Matching a wanted effective hole mass among crystals of four elements

We look among 10 crystals of four elements for an effective hole mass of 1.0 mₑ, within 0.1 mₑ. The effective hole mass is computed for a single candidate at a time, using PW91 in GPAW 26.7.0. The structures themselves were not relaxed here. That was done before, with PBE.

Earlier calculations supply one number per candidate: its band gap. The table gives these numbers.

| candidate | structure | band gap (eV) |
|---|---|---|
| ScAl2GaN4 | Cm | 2.960 |
| Sc2GaInS6 | P-3m1 | 0.369 |
| ZrTiSn2O6 | P4mm | 1.628 |
| Al2GaInO6 | R3 | 2.983 |
| Sc5AlIn2N8 | P3m1 | 1.496 |
| ZnGaInTe4 | I-4 | 0.869 |
| Co2SbAsS2 | P2_1 | 0.502 |
| Au2BiAsO8 | C2 | 1.062 |
| KLaHf2O6 | Amm2 | 3.546 |
| Li2TaAsO6 | R3 | 2.674 |

The choice follows a trend seen in earlier results for crystals of four elements. In these crystals, the effective hole mass mostly rises with the band gap. A larger band gap usually means a larger effective hole mass.

The search begins with Co2SbAsS2. The calculation gives 0.5 mₑ. That falls short. Next is ZnGaInTe4, whose band gap is larger at 0.869 eV. The calculation yields 0.2 mₑ. The result for ZnGaInTe4 moved away from the target, against the rule of thumb. So the band gap is not all that counts. The search goes on. To bring the value up, we need a larger band gap. Sc5AlIn2N8 has 1.496 eV and gives 1.0 mₑ. This is the crystal the search was looking for.